We search 11 crystals of space group P6/mmm for a maximum zone-centre phonon frequency without LO shift of 238.1 cm⁻¹, allowing 20.0 cm⁻¹. One candidate at a time is calculated with LDA in GPAW. The mean nearest-neighbour distance of every candidate is already known from earlier calculations. The table lists these values.

```json
[
  {"candidate": "MgB2", "mean nearest-neighbour distance (Å)": 1.99},
  {"candidate": "SrCu5", "mean nearest-neighbour distance (Å)": 2.54},
  {"candidate": "RbLi4La", "mean nearest-neighbour distance (Å)": 3.22},
  {"candidate": "InNi", "mean nearest-neighbour distance (Å)": 2.57},
  {"candidate": "YSi2", "mean nearest-neighbour distance (Å)": 2.56},
  {"candidate": "InAg", "mean nearest-neighbour distance (Å)": 2.82},
  {"candidate": "CaCu5", "mean nearest-neighbour distance (Å)": 2.51},
  {"candidate": "YCu5", "mean nearest-neighbour distance (Å)": 2.51},
  {"candidate": "Ti", "mean nearest-neighbour distance (Å)": 2.64},
  {"candidate": "YB2", "mean nearest-neighbour distance (Å)": 2.14},
  {"candidate": "AlB2", "mean nearest-neighbour distance (Å)": 1.93}
]
```

Earlier results hold a useful trend for crystals of space group P6/mmm. Their maximum zone-centre phonon frequencies without LO shift mostly fall as their mean nearest-neighbour distances rise, so a larger mean nearest-neighbour distance points to a lower maximum zone-centre phonon frequency without LO shift, and this guides the choice.

1. We start with MgB2 and obtain 711.3 cm⁻¹.
2. The result is too high. With a larger mean nearest-neighbour distance of 2.64 Å, Ti is next and gives 224.7 cm⁻¹.

That meets the tolerance. The search ends here after two runs.